The task: find the share of Ga replaced by Al at which the effective electron mass of GaInSeS (Pm) comes to 0.174 mₑ, within 0.007 mₑ. The runs use PBE+D3(BJ) in SIESTA. Each run must use one of the listed settings. These are 25, 50, 75 and 100 %.

The search begins at 100 %, with a result of 0.487 mₑ. The first run used the setting at one end of the range. Its result was too high. Only settings on one side remain, so 75 % comes next. It gives 0.171 mₑ. Close enough. The target of 0.174 mₑ is reached, and the search ends after two runs. Interpolating between the runs, the value would be exactly 0.174 mₑ near 75.2 %.